Goal: a change in volume per atom of -1.207 % ± 0.050 % among 12 nickel-doped crystals. Candidates are calculated one by one (HISS, the unnamed code). Known distances to the site's neighbours of the candidates, from earlier calculations:

| candidate | crystal structure | defect | mean distance to neighbours (Å) |
|---|---|---|---|
| Ti10Si3Ge3 | P-62m | Ni-doped, cell of 32 atoms | 2.694 |
| Co3Si | P6_3/mmc | Ni-doped, cell of 24 atoms | 2.420 |
| AlPd | P2_13 | Ni-doped, cell of 32 atoms | 2.732 |
| NbAl3 | I4/mmm | Ni-doped, cell of 36 atoms | 2.772 |
| In7Pd3 | Im-3m | Ni-doped, cell of 40 atoms | 2.716 |
| PdTe2 | CdI2 type | Ni-doped, cell of 27 atoms | 2.577 |
| Ti | hcp | Ni-doped, cell of 36 atoms | 2.838 |
| Cu3Sn | P6_3/mmc | Ni-doped, cell of 24 atoms | 2.693 |
| TiAlCu2 | Heusler | Ni-doped, cell of 32 atoms | 2.552 |
| Al5Mo | R-3c | Ni-doped, cell of 48 atoms | 2.714 |
| Cu3Au | Cu3Au type | Ni-doped, cell of 32 atoms | 2.582 |
| MgAl2O4 | Cmcm | Ni-doped, cell of 70 atoms | 1.938 |

Earlier results for nickel-doped crystals show that those with a larger distance to the site's neighbours mostly have a smaller change in volume per atom. This guides the choice.

1. The first run, for Ni-doped In7Pd3, gives -0.863 %.
2. The result is too high. Ni-doped Ti, with the larger distance to the site's neighbours of 2.838 Å, follows and gives -1.215 %.

This matches -1.207 % within the tolerance, so this crystal is the one looked for.